Finding the strain along [001] under uniaxial stress at which Sn (Ia-3) has the desired transverse strain

At what strain along [001] under uniaxial stress does the transverse strain of Sn (Ia-3) reach -0.455 %, within 0.080 %? This is determined by calculations with GFN1-xTB in tblite 0.8.0. Only the settings -2, -1, +1 and +2 % are available for runs.

The search begins at -2 %, with a result of 0.849 %. The value obtained is too high. Physically, a crystal that is stretched in one direction usually shrinks across it. The search accordingly proceeds to +1 %, with a result of -0.408 %. This agrees with the target of -0.455 % within the tolerance. The search stops.